Search over 12 crystals that contain zinc for an effective electron mass of 0.137 mₑ, within 0.010 mₑ. Method: PBEsol. Program: GPAW 26.7.0. One candidate per run. The band gap of each candidate is known from earlier calculations. The table lists them.

```
candidate,structure,band gap (eV)
Cs3ZnBr5,I4/mcm,3.71
ZnSiO3,R32,3.21
ZnHgSnSe3S,P1,0.75
MgZn2BeTe4,P3m1,1.67
Mg3ZnS2O2,Cmmm,2.16
Zn5HgTe5S,Cm,0.47
Na2ZnPbO4,C222_1,0.87
MgZnTe2,P6_3mc,1.29
Zn5Te4Se,Imm2,1.07
MgZn3Cd4Te8,I-4m2,0.93
MgZn2CdSe2S2,Cm,1.56
KZnSb,P-6m2,0.51
```

Trend for crystals that contain zinc: larger band gap, mostly larger effective electron mass. Used to guide the search.

ZnSiO3 is calculated first. It gives 0.319 mₑ. Above the target. A smaller band gap is needed, so MgZn2CdSe2S2 comes next, with 1.56 eV. Its result is 0.140 mₑ. This crystal meets the target. Done.